The aim is to find the thickness of a film with (100) faces at which the mean nearest-neighbour distance of MgZn4O5 (C2/m) equals 2.027 Å to within 0.008 Å. I use PBEsol calculations carried out with the unnamed plane-wave code. Calculations were feasible at 4.3, 8.7, 13 and 17.4 Å and at no other setting.

My first run, at 13 Å, gives 2.006 Å. The value lies below the target. With only one point I cannot tell the direction, so I try 17.4 Å next and obtain 2.032 Å. This matches the target of 2.027 Å within the tolerance, so I stopped the search after two runs.